A target maximum zone-centre phonon frequency without LO shift among crystals that contain copper

We look for a crystal among 16 crystals that contain copper whose maximum zone-centre phonon frequency without LO shift is 477.26 cm⁻¹, to within 10.00 cm⁻¹. Each candidate is calculated in turn, using LDA in CP2K.

Below, the candidates are listed with their known mean atomic mass.

| candidate | structure | mean atomic mass (u) |
|---|---|---|
| In2Cu | I4/mcm | 98 |
| In2CuBiSe2 | I-4m2 | 110 |
| ZnCu2GeSe4 | I-42m | 73 |
| Ga2CuPS2 | I-4m2 | 50 |
| ZnInCuSe3 | Cm | 80 |
| CuBiSeO | P4/nmm | 92 |
| Cu2HgPbTe4 | I-42m | 131 |
| AlCuBr2Cl2 | Cm | 54 |
| GaCuS2 | P6_3/mmc | 49 |
| KCuH3 | cubic perovskite | 21 |
| TiCu2HgTe4 | I-42m | 111 |
| Al2Cu | P-3m1 | 39 |
| CuSbSe2 | P3m1 | 86 |
| AlNiCu | P3m1 | 50 |
| YGaCu2S4 | I-4 | 52 |
| Al2CuPSe2 | I-4m2 | 51 |

Earlier results indicate a rule for crystals that contain copper. Those with a higher mean atomic mass mostly show a lower maximum zone-centre phonon frequency without LO shift. The search relies on this rule.

The calculation for Ga2CuPS2 comes first. It yields 385.56 cm⁻¹. The target is higher than this result. A candidate with a lower mean atomic mass is therefore chosen. GaCuS2, at 49 u, gives 475.63 cm⁻¹. This crystal fulfils the target of 477.26 cm⁻¹. The search is complete.